# How to pick, from crystals that contain zinc, a crystal with a given minimum direct gap

Our question is which of 9 crystals that contain zinc has a minimum direct gap of 2.24 eV, allowing a tolerance of 0.06 eV. We calculate the minimum direct gap with r2SCAN in GPAW, one candidate after another.

The formation energy of each candidate is already known from earlier calculations, and the table below lists it.

| candidate | structure | formation energy (eV/atom) |
|---|---|---|
| ZnGeP2 | I-42d | −0.30 |
| TiZnCl6 | R-3 | −1.57 |
| Zn4CdTe4Se | R3m | −0.59 |
| ZnAlSbSe | R3m | −0.53 |
| ZnCd4HgTe6 | Pm | −0.50 |
| Zn2Pb3Se2S3 | Cm | −0.68 |
| Ba2ZnB2O6 | R-3m | −2.70 |
| ZnPb2O3 | C2/m | −1.24 |
| ZnGa4CdSe8 | C2 | −0.76 |

A helpful pattern comes from earlier results for crystals that contain zinc: when the formation energy is higher, the minimum direct gap is mostly smaller. We use this to decide where to look.

The first candidate is Zn4CdTe4Se, and the calculation gives a minimum direct gap of 0.82 eV. This is too low, so we next try a crystal with a lower formation energy: TiZnCl6, whose formation energy is −1.57 eV/atom. It gives 2.25 eV. This crystal therefore meets the target of 2.24 eV within the tolerance, and the search stops after two runs.